The aim is to find, among 15 crystals of space group P-3m1, one with an elastic constant C12 of 109.95 GPa, within 5.00 GPa. Candidates are calculated one at a time with PET-OMat-S in UPET.

Each candidate's mean nearest-neighbour distance, known from earlier calculations, is given in the following table.

| candidate | mean nearest-neighbour distance (Å) |
|---|---|
| Zr2Nb4C3 | 2.23 |
| CoNi3Si2 | 2.33 |
| Ti3MoSi2 | 2.58 |
| PdPtTe2 | 2.82 |
| Cr4WMo3N8 | 2.08 |
| VCr5C4 | 1.96 |
| MgHfAg2Se4 | 2.53 |
| Ag5AuSn6 | 2.87 |
| Co5AuSn6 | 2.56 |
| MnCo2RuSn2 | 2.62 |
| BaCaLi2Bi2 | 3.09 |
| Hf2InS3 | 2.73 |
| HfPdTe4 | 2.80 |
| CrNiAs2 | 2.46 |
| MgPb2S3 | 2.83 |

Among crystals of space group P-3m1, a larger mean nearest-neighbour distance has mostly gone with a lower elastic constant C12 in earlier results. The search uses this as a guide.

MgPb2S3 is the first candidate. Its elastic constant C12 is 36.08 GPa. CrNiAs2 follows, as its mean nearest-neighbour distance of 2.46 Å is smaller and the last result was too low. The result is 73.80 GPa. The last two results, joined by a straight line, suggest a mean nearest-neighbour distance near 2.11 Å. Next is Cr4WMo3N8 (2.08 Å), the closest remaining, with 103.07 GPa. Drawing a straight line through the last two results points to a mean nearest-neighbour distance of about 1.99 Å. VCr5C4, with 1.96 Å, is nearest among those left and gives 107.06 GPa. Here the result falls within the tolerance, identifying this crystal as the one looked for.